For CdSnSe2 (P-6m2), the question was which pressure would bring the volume per atom to 30.1 Å³, within 0.3 Å³. Runs with r2SCAN+rVV10 in VASP were made to settle it. Only 0, 1.5, 3 and 6 GPa were open to calculation, so the answer had to be chosen from among these values.

We began at 0 GPa and obtained 33.9 Å³. The result so far was too high. Since pressure lowers the volume per atom, the next run used 3 GPa, which gave 30.0 Å³. This fell within the tolerance, so the search was complete after two runs. Had we wanted exactly 30.1 Å³, interpolation between the runs suggested a setting of about 2.92 GPa.